You vary the share of Ga replaced by Al for Ga3Tl3TeSe5 (Cm) until its density comes to 6.13 g/cm³ within 0.03 g/cm³. The calculations run in SevenNet 0.13.0 with SevenNet-0+D3(BJ). For this task, you pick your runs from 0, 33.3, 66.7 and 100 % and from nothing else.

The search begins at 100 %, which gives 5.92 g/cm³.

The first value is too low, and the setting behind it already lies at the edge of the range. The remaining candidates all lie on one side, and 66.7 % comes next. It yields 6.13 g/cm³. That meets the target within the tolerance. The search ends here, after two runs.